# Search among crystals that contain tantalum for a target shear modulus

I looked among 14 crystals that contain tantalum for a shear modulus of 42.8 GPa, within 4.0 GPa. The shear modulus was calculated for one candidate after another, with PET-MAD-S 1.6 in UPET 0.3.1.

The table below lists the volume per atom of each candidate, taken from earlier calculations.

```
candidate  structure  volume per atom (Å³)
TiTa2Si6        C222                 14.10
TaMo3C4        Pm-3m                 10.58
Ta2WCN2           Pm                 11.37
TaAlC2          R-3m                 10.43
TaSF2         P4/mmm                 19.32
TaNbRuC        P-6m2                 13.83
Ta4C3N          Fmm2                 11.30
TaNb3W4         Cmmm                 16.99
Ta2MoCN2        Amm2                 11.41
TaNb5P6         Imm2                 15.94
TaPtMo2     P4_2/mmc                 16.00
Ta2NbWS8        P2/m                 19.03
Ta2W2CN3        Fmm2                 10.57
TaMo5           P2/m                 16.09
```

For crystals that contain tantalum, earlier results indicate that a larger volume per atom mostly goes with a smaller value of shear modulus, and I chose the candidates with this in mind.

The first candidate is Ta2W2CN3, and its shear modulus comes out as 180.2 GPa. Since the result is too high, the next candidate has a larger volume per atom. I chose TaSF2 (19.32 Å³), which gives 43.2 GPa. I therefore take this crystal as the answer to the search, after two runs in total.